**WTe2 (single layer): finding the share of Te replaced by S for a given mean nearest-neighbour distance**

Find the share of Te replaced by S that brings the mean nearest-neighbour distance of WTe2 (single layer) to 2.4464 Å within 0.0100 Å. Calculations use PBE in VASP. The runs are restricted to 0, 25, 62.5, 87.5 and 100 %, and no other settings are available.

A first calculation at 62.5 % yields 2.5106 Å.
This is too high, and one run does not show which way to go, so a second run is made at 0 %. It gives 2.7609 Å.
A straight line through the two latest results meets the target near 79 %, so the next run is at 87.5 %: 2.4521 Å.
That is close enough to the target, so we stop here.

All the runs mentioned so far are given in the table below, in the order of calculation.

```
share replaced (%)  mean nearest-neighbour distance (Å)
62.5                                             2.5106
0                                                2.7609
87.5                                             2.4521
```